**On the choice of shear strain between [110] and [001] for a specified Fermi velocity in TiCu (P4/nmm)**

The target is a Fermi velocity of 4.378 ×10⁵ m/s for TiCu (P4/nmm), with a tolerance of 0.004 ×10⁵ m/s. The shear strain between [110] and [001] is varied between runs, each calculated with HSE12s in the unnamed plane-wave code. At settings other than 0, +0.75, +1.5 and +2.25 %, no runs could be done.

Starting at 0 %, one obtains 4.462 ×10⁵ m/s. The value from the first run is too high, and that run used the extreme setting. Accordingly, the search continues on the one remaining side with +1.5 %, which gives 4.397 ×10⁵ m/s. A straight line through the last two runs reaches the target at about +1.94 %. The nearest available setting is +2.25 %, which gives 4.380 ×10⁵ m/s. This lies within the tolerance, and the search ends after three runs.